### Finding a crystal with a target volume per atom among crystals of two elements

This search targets a volume per atom of 26.5 Å³ (within 0.7 Å³) among 10 crystals of two elements. I calculate candidates one by one with PBEsol in VASP.

The following table lists the mean atomic mass of all candidates, which is known beforehand.

| candidate | structure | mean atomic mass (u) |
|---|---|---|
| NbP | NiAs type | 62 |
| Si3C13 | P3m1 | 15 |
| Mg2Hf | cubic Laves | 76 |
| CrGa4 | Im-3m | 66 |
| Al3Ag | R-3m | 47 |
| La5Si3 | I4/mcm | 97 |
| Ti2Ta | P3m1 | 92 |
| InBi | P2/m | 162 |
| AlN | WC type | 20 |
| LuO2 | P4/nmm | 69 |

I guide the selection by a trend seen in earlier results for crystals of two elements: a higher mean atomic mass mostly comes with a larger volume per atom. I begin with Al3Ag and find a volume per atom of 16.3 Å³. Since the value is too low, the next candidate should have a higher mean atomic mass. I take La5Si3 (97 u), which yields 26.6 Å³. This crystal matches the target of 26.5 Å³ within the tolerance, so it is the one I was looking for. The search took two runs.